At what strain along [001] under uniaxial stress does the volume per atom of Ba2AgSbO6 (I4/m) come to 14.948 Å³, within 0.010 Å³? This is answered by calculations with SevenNet-0+D3(BJ), carried out in SevenNet. Calculations exist at -2.4, -1.2, 0, +1.2 and +2.4 %. Settings in between were not run.

At 0 %, the first calculation gives 14.874 Å³. So far the value is too low. It is known that stretching a crystal usually gives it more volume. This points to +1.2 % as the next setting, and the run there gives 14.945 Å³. This meets the target of 14.948 Å³ within the tolerance. The search took two runs in total.